### A search among crystals of space group P-3m1 for a chosen elastic constant C33

Which of 11 crystals of space group P-3m1 has an elastic constant C33 of 240.2 GPa, within 20.0 GPa? To find out, the elastic constant C33 is calculated with PET-OMAD-S in UPET for one candidate at a time.

The following table gives the mean nearest-neighbour distance for each candidate. All values come from earlier calculations.

<table>
<tr><th>candidate</th><th>mean nearest-neighbour distance (Å)</th></tr>
<tr><td>Ta2VC3</td><td>2.153</td></tr>
<tr><td>Si2Ge</td><td>2.367</td></tr>
<tr><td>HfMoCN</td><td>2.224</td></tr>
<tr><td>MgTl2C2</td><td>2.357</td></tr>
<tr><td>La2S3</td><td>2.855</td></tr>
<tr><td>YNbBe2Ge2</td><td>2.389</td></tr>
<tr><td>TaMoN2</td><td>2.189</td></tr>
<tr><td>Al2CuPt</td><td>2.537</td></tr>
<tr><td>CaLa2Hf</td><td>3.358</td></tr>
<tr><td>Nb2VC3</td><td>2.155</td></tr>
<tr><td>Zr2TaC2N</td><td>2.264</td></tr>
</table>

The search is guided by a trend seen in earlier results for crystals of space group P-3m1, namely that those with a larger mean nearest-neighbour distance mostly have a lower elastic constant C33.

The search opens with TaMoN2, which gives 727.9 GPa. The result lies above the target, and we therefore turn to a crystal with a larger mean nearest-neighbour distance: La2S3, whose mean nearest-neighbour distance is 2.855 Å. It gives 60.8 GPa. If the value changed linearly with the mean nearest-neighbour distance, the target would lie at about 2.676 Å. Of the candidates still open, Al2CuPt (2.537 Å) is the closest, and it gives 238.5 GPa. This is close enough to the target of 240.2 GPa, so this is the crystal we set out to find.